# Tuning the band gap of LiZnAs (half-Heusler) by share of Zn replaced by Cd

The band gap of LiZnAs (half-Heusler) is to be brought to 0.676 eV, within 0.030 eV, by choosing the share of Zn replaced by Cd. The calculations use VASP 6.6.1 with PBEsol. Calculations can be done at 0, 25, 50 and 100 % and at no other setting.

Starting at 25 %, the result is 0.471 eV.

The result falls short of the target, and a single run gives no direction. A second run at 0 % yields 0.675 eV.

The result lies close enough to 0.676 eV, so the search stops after two runs.